Using PBE in VASP, we calculate the refractive index of 12 crystals of space group I4/m that contain oxygen one by one until one reaches 2.11, within 0.01. Values of the band gap for all candidates, known from earlier calculations, are given here.

```
candidate,band gap (eV)
MgCd2WO6,1.7
Sr2HfTiO6,2.7
Sr2TaGaO6,4.1
Ba2CaMoO6,2.2
Sr2ZrTiO6,2.6
Sr2TiSnO6,2.8
MgMoPb2O6,1.5
Sr2ZrSnO6,3.8
Ba2CaWO6,2.9
Sr2HfSnO6,3.9
Ca2MgMoO6,2.4
Sr2ZrHfO6,3.8
```

For crystals of space group I4/m that contain oxygen, previous results suggest a simple guide: where the band gap is larger, the refractive index is mostly lower. The candidates are picked with this in mind.

The first calculation, for Sr2TiSnO6, gives a refractive index of 2.24. That is too high, so the next candidate has a larger band gap: Sr2ZrSnO6, with 3.8 eV. It gives 2.08. That is too low, so the next candidate has a smaller band gap: Ba2CaWO6, with 2.9 eV. It gives 2.11. With this result the search is complete, and this is the crystal that was looked for.